Finding the biaxial strain in the (001) plane that gives AlB2N3 (I-4m2) a chosen in-plane stress

Calculations with MACE-MPA-0+D3(BJ) in MACE 0.3.16 are used to answer one question: at which biaxial strain in the (001) plane does AlB2N3 (I-4m2) reach an in-plane stress of -3.83 GPa, within 0.80 GPa? Only a fixed set of settings can be run: -1.6, -0.8, +0.8 and +1.6 %.

Our first run is at -1.6 %. It yields -8.51 GPa. Here the result is too low. Since more stretching needs more tensile stress, we can tell where to look rather than guess. The next run uses +0.8 %, and it yields 3.96 GPa. A straight line through the last two runs reaches the target at about -0.70 %. The nearest available setting is -0.8 %, which gives -4.13 GPa. That value is near enough to the target, so we stop after three runs.